The question now is which of 10 crystals of space group P2/m has a degree of spin polarisation near the Fermi level of 66.76 %, to within 3.00 %. I calculate the degree of spin polarisation near the Fermi level with r2SCAN in VASP 6.6.1, one candidate at a time. These values rest on structures that had already been relaxed, using rev-vdW-DF2 rather than the present method. I already know the mean atomic mass of all candidates. Here it is:

| candidate | mean atomic mass (u) |
|---|---|
| NbFeTe4 | 109.9 |
| PtReTe4 | 148.6 |
| CrPtSe4 | 93.8 |
| NbFeS4 | 46.2 |
| HfVTe4 | 123.3 |
| VPtS4 | 62.4 |
| NbFeSe4 | 77.4 |
| CrPtS4 | 62.6 |
| TiCrS4 | 38.0 |
| HfVTe2S2 | 91.5 |

Among crystals of space group P2/m, a higher mean atomic mass has mostly gone with a lower degree of spin polarisation near the Fermi level in earlier results, so I let that steer the search.

The first candidate is CrPtS4. It gives 21.74 %. The value falls short, so I look for a lower mean atomic mass and pick NbFeS4, at 46.2 u. Its result is 66.79 %. That meets the target 66.76 % within the tolerance, so the search ends with this crystal.